Selection of a crystal by band gap from crystals that contain aluminium

Which of 12 crystals that contain aluminium comes to a band gap of 0.59 eV, within 0.10 eV, was determined through successive r2SCAN+rVV10 calculations in VASP, one candidate per run. The underlying structures are those obtained from an earlier relaxation with rev-vdW-DF2.

For all candidates, the mean atomic mass is known beforehand, as shown below.

| candidate | structure | mean atomic mass (u) |
|---|---|---|
| AlBN2 | P-62m | 16.5 |
| AlIn2B3P6 | P-6 | 39.6 |
| AlInBrN | R3m | 58.9 |
| AlB2As3 | Cmcm | 45.6 |
| AlB5As6 | Pm | 44.2 |
| AlB2Sb3 | Fmm2 | 69.0 |
| Al2SbBr | P-6m2 | 63.9 |
| AlB5Sb6 | Pm | 67.6 |
| AlB5N6 | Pm | 13.8 |
| AlInBN3 | P3m1 | 32.4 |
| AlPt3Pb2I2 | Imm2 | 160.1 |
| AlB5P6 | Pm | 22.2 |

Among crystals that contain aluminium, a higher mean atomic mass has in earlier results mostly gone with a smaller band gap, which served as a guide in choosing the next candidate.

1. The initial candidate, AlBN2, has a calculated band gap of 3.07 eV.
2. Too high a value calls for a higher mean atomic mass, so AlB2Sb3, with 69.0 u, follows and gives 0.00 eV.
3. A straight line through the last two results puts the target at a mean atomic mass of about 58.9 u. Of the remaining candidates, AlInBrN comes closest with 58.9 u, and it gives 0.00 eV.
4. Since the value falls short of the target, the next candidate is AlInBN3, whose mean atomic mass is lower at 32.4 u. Its result is 0.20 eV.
5. The result lies below the target, and the search moves to a lower mean atomic mass. For AlB5P6 (22.2 u) the calculation yields 0.62 eV.

Its result meets the target of 0.59 eV within the tolerance, which identifies it as the crystal sought.